### Finding a crystal with a chosen density among crystals of space group R-3c that contain oxygen

Our question: which of 14 crystals of space group R-3c that contain oxygen has a density of 9.1 g/cm³, within 0.2 g/cm³? We calculate the density for one candidate at a time, with PET-OMat-S in UPET. The mean atomic mass needs no new calculation. Here are the known values for all candidates.

| candidate | mean atomic mass (u) |
|---|---|
| LaAlO3 | 42.78 |
| LuBO3 | 46.76 |
| GdAlO3 | 46.45 |
| FeCO3 | 23.17 |
| AlGaO3 | 28.94 |
| DyAlO3 | 47.50 |
| CrBO3 | 22.16 |
| TaCuO3 | 58.50 |
| Y2O3 | 45.16 |
| Al2O3 | 20.39 |
| TaAgO3 | 67.36 |
| SO3 | 20.01 |
| LaScO3 | 46.37 |
| NdAlO3 | 43.84 |

In earlier results for crystals of space group R-3c that contain oxygen, mean atomic mass and density mostly rise together. So we pick candidates by their mean atomic mass.

First up: SO3. We get a density of 4.1 g/cm³. With the result below the target, the search moved to TaCuO3, whose mean atomic mass is higher at 58.50 u, and obtained 8.6 g/cm³. From a straight line through the last two results, we expect the target near a mean atomic mass of 62.78 u. Among those left, TaAgO3 is nearest, with 67.36 u. There we get 9.0 g/cm³. So this is the crystal that matches the target of 9.1 g/cm³. The search ends.